Using UPET with PET-OMat-S, we search for the strain along [111] under uniaxial stress that gives Ba3AsN (Pm-3m) a volume per atom of 32.96 Å³, accepting any result within 0.01 Å³ of this value. Only the settings -0.5, 0, +0.5 and +1 % are admissible in the runs, which means that the search proceeds over these values alone.

At 0 %, the starting point of the search, the result is 33.04 Å³. As the current result is too high and stretching a crystal usually gives it more volume, the search continues on the side this indicates, with -0.5 %. That run gives 32.96 Å³. This lies within the tolerance around the target of 32.96 Å³, so the search ends here after two runs.